Finding a crystal with a set band gap among crystals that contain tellurium

Which of 11 crystals that contain tellurium has a band gap of 0.4 eV, within 0.1 eV? The search answers this by calculating one candidate at a time with HSE06 in VASP. For each candidate, the mean nearest-neighbour distance is already known from previous calculations. The table collects these values.

| candidate | structure | mean nearest-neighbour distance (Å) |
|---|---|---|
| HgPb4Te5 | C2/m | 3.140 |
| AlGaAg2Te4 | Pc | 2.675 |
| TaCuAg2Te4 | P-42m | 2.647 |
| MgHg2Te3 | P3m1 | 2.821 |
| In2Ag2Te3Se | C2 | 2.709 |
| GePb3Te4 | R3m | 2.989 |
| AlCd2CuTe4 | I-42m | 2.690 |
| BeTe | zinc blende | 2.437 |
| Cu2HgSnTe4 | Aem2 | 2.648 |
| Cd2TeS | I-42d | 2.634 |
| GaHgSbTe | R3m | 2.684 |

Within crystals that contain tellurium, the band gap is mostly smaller where the mean nearest-neighbour distance is larger. This rule from earlier results directs the search.

The first run is for AlGaAg2Te4. It gives 1.5 eV.

The result is too high. So the search turns to a larger mean nearest-neighbour distance. The choice is GePb3Te4, at 2.989 Å. Its result is 1.2 eV.

The value is above the target. The next candidate should have a larger mean nearest-neighbour distance. HgPb4Te5 has 3.140 Å, and it gives 0.3 eV.

The tolerance is met. The search ends after three runs.